Target lattice parameter b of FeB4 (Pnnm) and the corresponding pressure

A lattice parameter b of 5.2785 Å, within 0.0020 Å, was sought for FeB4 (Pnnm) by varying the pressure. All runs were performed with PBE in SIESTA. No settings other than 0, 2.5, 5, 7.5 and 10 GPa can be used in the calculations.

The first run, at 0 GPa, gave 5.3106 Å.

The result up to this point was too high. This, together with the fact that pressure usually shortens the lattice parameters, led to 2.5 GPa being calculated next, and 5.3035 Å was obtained.

By a linear estimate, the target is reached at about 11.3 GPa. The run at the nearest setting, 10 GPa, yielded 5.2749 Å.

Since the target falls between the values obtained at 2.5 GPa and 10 GPa, the next run was placed at 7.5 GPa, giving 5.2832 Å.

Between 7.5 GPa and 10 GPa, two neighbouring settings, the target of 5.2785 Å is passed, but neither result lies within the tolerance. The nearer one belongs to 10 GPa and amounts to 5.2749 Å. On a straight line between the two, the target would be reached at about 8.9 GPa.